**Screening crystals of space group C2/c for a given minimum direct gap**

The aim is to find, among 12 crystals of space group C2/c, a crystal with a minimum direct gap of 3.0 eV, to within 0.1 eV. Each candidate is calculated in turn with PBE in VASP.

I start from the volumes per atom of the candidates, which earlier calculations provide:

```
candidate  volume per atom (Å³)
GaAuO3                     12.7
InAuO3                     14.3
Li5TiP3                    16.6
Na2PbO2                    20.4
CuSbS2                     21.9
ZrMo2O8                    13.5
PdP2                       17.1
Hg2As3I                    28.5
AlAuO3                     11.9
NaVO3                      14.9
MgP2O6                     11.7
LiAuS2                     20.2
```

Guide for the choice: in earlier results for crystals of space group C2/c, crystals with a larger volume per atom have mostly had a smaller minimum direct gap.

My first run is for InAuO3. The minimum direct gap is 1.3 eV. The result is below the target. Next is MgP2O6, whose volume per atom is smaller at 11.7 Å³. It gives 5.5 eV. A straight line through the last two results puts the target at a volume per atom of about 13.2 Å³. Of those left, ZrMo2O8 comes nearest (13.5 Å³), and it gives 3.0 eV. This crystal meets the target, which ends the search after three runs.